# Tuning the minimum direct gap of NaLi3H8N4 (C2) through the pressure

Which pressure brings the minimum direct gap of NaLi3H8N4 (C2) to 3.360 eV, give or take 0.030 eV? Runs with PBE in GPAW settle it. All geometries had first been relaxed with PBEsol, a different method from the one used here. The available runs cover 0, 1.5, 3 and 4.5 GPa and nothing in between.

The first run, at 0 GPa, gives 2.861 eV. The search began at one boundary of the settings, where the value proved too low. Moving to the only side left, it tries 1.5 GPa and finds 3.129 eV.

The last two results, joined by a straight line, suggest about 2.8 GPa. At 3 GPa, the nearest setting on offer, the value is 3.298 eV. The value moved toward the target without reaching it. Going further on, to 4.5 GPa, gives 3.434 eV. Between 3 GPa and 4.5 GPa, neighbours among the available settings, the results bracket the target of 3.360 eV without either landing inside the tolerance. 3 GPa comes closest, at 3.298 eV. Linear interpolation places the target at about 3.7 GPa.